Finding the biaxial strain in the (110) plane that gives Ge3Sn (P-4m2) a wanted mean nearest-neighbour distance

For Ge3Sn (P-4m2), we search for the biaxial strain in the (110) plane that yields a mean nearest-neighbour distance of 2.5505 Å, allowing a deviation of 0.0020 Å. Each trial is a calculation with r2SCAN in VASP. A run is possible at each of -1, 0, +1 and +2 %, and these are the only settings we can use.

We begin at 0 %, where the calculation yields 2.5310 Å. The result up to this point is too low. It is known that stretching a crystal usually moves its atoms apart, so the setting has to be shifted accordingly, and with +1 % the calculation gives 2.5410 Å.

If the last two results are joined by a straight line, the target falls at about +2.0 %. The closest setting on offer is +2 %, which gives 2.5513 Å. The result is close enough to the target value of 2.5505 Å to fall within the tolerance, and the search is complete after three runs.